# Finding the share of I replaced by Cl at which Bi2I5Br (single layer) reaches a target formation energy

To find the share of I replaced by Cl at which the formation energy of Bi2I5Br (single layer) is −0.976 eV/atom, within 0.010 eV/atom, I ran a series of calculations with PBEsol in SIESTA 5.4.2. The settings open to us are 0, 40, 60, 80 and 100 %, and no other values can be run.

At 40 %, the first calculation came out at −0.894 eV/atom. This was above the target, but with only one run I could not tell which direction to take, so I tried 0 % next and got −0.793 eV/atom. From a linear estimate based on the last two runs, the target should lie near 72 %, so I went to the nearest available setting, 80 %, and got −1.001 eV/atom. The results at 40 % and 80 % lie on either side of the target, so I ran 60 %, which sits between them. It came out at −0.945 eV/atom. No setting reached the target in the end. 60 % and 80 % are neighbours among the available settings, and −0.976 eV/atom lies between their results, yet neither result falls within the tolerance. The closer of the two is 80 %, with −1.001 eV/atom, and a straight line between them reaches the target at about 71 %.

Here are all the runs I just described, in the order I made them:

| share replaced (%) | formation energy (eV/atom) |
|---|---|
| 40 | −0.894 |
| 0 | −0.793 |
| 80 | −1.001 |
| 60 | −0.945 |